Runs with WC in SIESTA are used to find a crystal with a minimum optical phonon frequency of 83 cm⁻¹, within 2 cm⁻¹. There are 12 crystals of space group P-4m2 to choose from, and they are calculated one at a time. The candidates and their known mean atomic mass are listed below.

```
candidate   mean atomic mass (u)
CdHg3Te4                   153.1
In2PN                       68.7
In2AsP                      83.9
Li2NbSe2                    52.9
B2SbAs                      54.6
In2SbP                      95.6
In4Sb3P                    106.9
LiHgSnSb2                  114.0
LiInSnSb2                   96.8
Li2TaSe2                    70.6
Ga3CuP2Te2                  73.7
Ni2AsBr                     68.1
```

The choice of candidates is guided by earlier results. For crystals of space group P-4m2, those with a higher mean atomic mass mostly have a lower minimum optical phonon frequency. The first candidate is B2SbAs. Its minimum optical phonon frequency comes out as 152 cm⁻¹. This result is too high. A crystal with a higher mean atomic mass is therefore next. This is In4Sb3P, with a mean atomic mass of 106.9 u. It gives 34 cm⁻¹. A linear estimate from the last two results gives a mean atomic mass of about 85.2 u. The closest remaining candidate is In2AsP, with 83.9 u. Its result is 55 cm⁻¹. Too low a value calls for a lower mean atomic mass. The next candidate is Ni2AsBr, at 68.1 u. The result is 82 cm⁻¹. The target of 83 cm⁻¹ is reached within the tolerance. This crystal is the answer, found after four runs.